I search 10 crystals of space group Pm-3n for a density of 10.17 g/cm³, allowing 0.50 g/cm³. One candidate at a time, I compute the density with PBEsol in the unnamed code. Known in advance is the mean atomic mass of each candidate, as follows.

<table>
<tr><th>candidate</th><th>mean atomic mass (u)</th></tr>
<tr><td>Mo</td><td>96</td></tr>
<tr><td>Hf</td><td>178</td></tr>
<tr><td>Mg</td><td>24</td></tr>
<tr><td>Nb3Ir</td><td>118</td></tr>
<tr><td>SrPd3O4</td><td>59</td></tr>
<tr><td>C</td><td>12</td></tr>
<tr><td>Mo3Os</td><td>120</td></tr>
<tr><td>Na</td><td>23</td></tr>
<tr><td>NaCl3</td><td>32</td></tr>
<tr><td>V</td><td>51</td></tr>
</table>

In earlier results for crystals of space group Pm-3n, the density is mostly higher when the mean atomic mass is higher. This tells me which candidate to try.

For SrPd3O4, my first candidate, I obtain 8.00 g/cm³.

Since that falls short, I pick Mo, with the higher mean atomic mass of 96 u. Its result is 10.24 g/cm³.

This crystal is the answer, and I need no further candidates.